**Selection from crystals of space group I-4 by mean nearest-neighbour distance**

To identify which of 16 crystals of space group I-4 reaches a mean nearest-neighbour distance of 1.6805 Å within 0.0300 Å, the mean nearest-neighbour distance is calculated candidate by candidate with HSE06 as implemented in the unnamed plane-wave code.

Known values of the mean atomic mass for the candidates are collected in the following table.

```
candidate    mean atomic mass (u)
LiCuHgPbTe4                 123.6
Cu2ZnSnS4                    54.9
LiAl2AgSe4                   60.6
LiIn2AgS4                    59.1
Lu2VBiO8                     61.5
CdCuAgSiTe4                 102.8
Li2InBS4                     33.5
Al2AgAuS4                    60.9
InCu2BS4                     47.6
LiAl2AgS4                    37.1
LiAgB2O4                     25.1
MgCdPb2As4                  106.4
In2AgAuS4                    82.8
In2CuAgS4                    66.2
LiAgB2S4                     33.1
LiAl2AgTe4                   84.9
```

For crystals of space group I-4, it is known from earlier results that the mean nearest-neighbour distance is mostly larger where the mean atomic mass is higher. This relation served as a guide in the search.

The first crystal examined is In2CuAgS4, and its mean nearest-neighbour distance is 2.4130 Å. The value is too high, and LiAgB2O4, having a lower mean atomic mass of 25.1 u, is therefore examined. It gives 1.6750 Å. This crystal meets the target within the tolerance and is thus the one being looked for.